My goal was a density of 5.349 g/cm³ for GaInO3 (P6_3/mmc), within 0.090 g/cm³, by adjusting the share of In replaced by Sc. I did the calculations in the unnamed plane-wave code at the HSE06 level. Of all the settings, only 0, 25, 50, 75 and 100 % are open to me for runs.

At 25 %, the first result was 6.286 g/cm³. That is too high, and from one run I couldn't tell which way to go, so I tried 0 % next. It gave 6.729 g/cm³.

Following a straight line through the last two results, I expected the target near 78 %. So I tried 75 %, the nearest setting, and got 5.383 g/cm³. That falls within the tolerance, so I did not need further runs. It took three runs in all.